For MnAlFe2 (Heusler), the pressure that gives a maximum atomic spin moment of 2.579 μB, within 0.020 μB, is sought here with r2SCAN in VASP 6.6.1. All calculations start from structures relaxed with PBEsol. Calculations can be carried out only at the following settings: 0, 3, 6 and 12 GPa.

Starting at 0 GPa, the result is 3.353 μB. With the first run at the end of the available range and its result too high, all remaining candidates lie on one side. 3 GPa is tried next and gives 2.569 μB. Here the result falls within the tolerance, which concludes the search.